### Mo2TeSeS2 (P3m1): strain along [11-20] under uniaxial stress required for a target minimum direct gap

Question: at which strain along [11-20] under uniaxial stress does the minimum direct gap of Mo2TeSeS2 (P3m1) reach 0.54 eV, within 0.01 eV? Answered by calculations with LDA in SIESTA 5.4.2. The structures used here were first relaxed with PBE+D3(BJ). Settings that can be run are limited to -2, -1, 0, +1 and +2 %.

At 0 % the first run gives 0.59 eV. The value is above the target, and the direction is not yet known. Second run at +2 % gives 0.49 eV. From a linear estimate through the last two points, the target lies at about +1.0 %. The nearest setting available is +1 %, which gives 0.54 eV. That meets the target 0.54 eV within tolerance. Search stopped after three runs.